### Searching crystals that contain tellurium for a chosen effective hole mass

Task: pick out, from 10 crystals that contain tellurium, one with an effective hole mass of 1.99 mₑ (within 0.06 mₑ). The effective hole mass comes from r2SCAN+rVV10 runs in VASP 6.6.1, one crystal per run.

Earlier calculations give the minimum direct gap of each candidate. They are listed below.

```
candidate      structure  minimum direct gap (eV)
Mo4TeS7              R3m                      1.6
AsTeI               P3m1                      1.3
Ga2TeSe              R3m                      0.9
GeSb2Te2Se2          R3m                      0.7
Mo2Te3S               Cm                      1.1
GeBi4Te6S          P-3m1                      0.6
CdTe         zinc blende                      1.2
Cs2TeCl6           Fm-3m                      3.0
GeBi3SbTe7          P3m1                      0.7
ScGe2SbTe5          P3m1                      0.4
```

For crystals that contain tellurium, earlier results link minimum direct gap and effective hole mass. Where the minimum direct gap is larger, the effective hole mass is mostly larger too. That steers the search.

AsTeI comes first. Its effective hole mass is 0.51 mₑ.

That is too low. So we pick a crystal with a larger minimum direct gap: Cs2TeCl6, whose minimum direct gap is 3.0 eV. It gives 1.96 mₑ.

This crystal meets the target of 1.99 mₑ. The search is complete.